Finding a crystal with a given defect formation energy among zirconium vacancies

Calculations with PET-OMAD-S in UPET are used to search 15 zirconium vacancies. The target is a defect formation energy of 0.735 eV, with a tolerance of 0.100 eV. One candidate is calculated at a time.

Each candidate's outward shift of the neighbours is available from earlier calculations. These values appear in the table that follows.

| candidate | crystal structure | defect | mean outward shift of neighbours (Å) |
|---|---|---|---|
| Zr3NbC4 | R-3m | Zr vacancy (site 1 of 2), cell of 31 atoms | 0.07 |
| Zr2Rh3Mo | R-3m | Zr vacancy, cell of 23 atoms | -0.04 |
| ZrMo2 | I4_1/amd | Zr vacancy, −0.8% biaxial strain in the (001) plane, cell of 23 atoms | -0.01 |
| ZrN | NiAs type | Zr vacancy, cell of 35 atoms | 0.12 |
| ZrHf3N4 | Pm-3m | Zr vacancy, cell of 31 atoms | 0.02 |
| ZrOs | CsCl type | Zr vacancy, cell of 31 atoms | 0.04 |
| Zr3Ta3Al2C4 | P-3m1 | Zr vacancy (6-fold site), cell of 35 atoms | 0.06 |
| ZrAs2 | Pnma | Zr vacancy, cell of 23 atoms | -0.02 |
| Zr4HfCN4 | R-3m | Zr vacancy (next to 6 N), cell of 29 atoms | 0.10 |
| ZrAg | P4/nmm | Zr vacancy, cell of 31 atoms | -0.05 |
| Zr2HfTiN4 | P4/mmm | Zr vacancy, cell of 31 atoms | 0.03 |
| ZrHfN2 | P-6m2 | Zr vacancy, cell of 35 atoms | 0.10 |
| Zr2TaC | P6_3/mmc | Zr vacancy, cell of 31 atoms | 0.12 |
| Zr2TiN3 | I4/mmm | Zr vacancy, cell of 29 atoms | 0.07 |
| ZrAl3 | I4/mmm | Zr vacancy, cell of 31 atoms | -0.06 |

Earlier results for zirconium vacancies show a pattern. Those with a larger outward shift of the neighbours mostly have a higher defect formation energy. This guides the choice of candidates.

The search starts with the Zr vacancy in Zr2TiN3, which gives 3.670 eV.

This is too high. The next candidate should have a smaller outward shift of the neighbours. We take the Zr vacancy in Zr2Rh3Mo, with an outward shift of the neighbours of -0.04 Å. It gives 3.073 eV.

The value is too high. A smaller outward shift of the neighbours is called for, so the Zr vacancy in ZrAl3 comes next (-0.06 Å). The result is 0.710 eV.

This crystal meets the requirement, and the search ends.